The band gap of Si3Ge3N8 (R3) should come to 3.06 eV, within 0.03 eV. Runs with SCAN+rVV10 in VASP search for the biaxial strain in the (0001) plane that gives it. Relaxation of the structures was done earlier with PBEsol, not with the method used here. We can run at -1.5, -0.75, 0, +0.75 and +1.5 % only.

The first run, at 0 %, gives 3.45 eV.
Too high. One run gives no direction, so the second is at +1.5 %, giving 3.04 eV.
The result is within tolerance, which ends the search after two runs.
An interpolation between runs gives about +1.427 % for exactly 3.06 eV.